For PdPb2 (I4/mcm) I look for the thickness of a film with (101) faces at which the mean nearest-neighbour distance comes to 2.85 Å, within 0.01 Å, using PET-MAD-S 1.6 calculations in UPET. Runs are possible at 4.5, 6.8, 9.1 and 11.3 Å, and at no other settings.

I begin at 6.8 Å, which gives 2.79 Å. So far the result is too low, but one point alone does not show the direction. At 11.3 Å I obtain 2.85 Å. This is close enough to the target of 2.85 Å, and the search ends after two runs.